I want to find the share of Zn replaced by Mg at which Zn2CdO3 (R3) has a formation energy of −1.69 eV/atom, within 0.04 eV/atom. For this I use r2SCAN in VASP. My calculations are limited to the following settings: 0, 25, 50, 75 and 100 %.

I begin at 75 %, which gives −2.10 eV/atom. This falls short of the target. To see which way the value moves, I add a run at 50 % and get −1.89 eV/atom.

If the value changed linearly, the target would be reached at about 26 %. The closest available setting is 25 %. It gives −1.68 eV/atom. This is close enough to the target of −1.69 eV/atom, and the search ends after three runs.